For AlCu3 (Fm-3m), which pressure gives a Fermi velocity of 11.748 ×10⁵ m/s within 0.010 ×10⁵ m/s? Calculations with PBEsol in the unnamed plane-wave code answer this. The run grid is fixed at 0, 5, 10, 15 and 20 GPa. Points between these settings cannot be run.

At 0 GPa, the first calculation gives 11.673 ×10⁵ m/s. The first run used a setting at the end of the range. Its result was too low. Only settings on one side remain. The next run uses 10 GPa. It gives 11.824 ×10⁵ m/s. The last two points, joined by a straight line, hit the target near 5.0 GPa. Next run: 5 GPa. Result: 11.751 ×10⁵ m/s. This falls within the tolerance, and the search is done.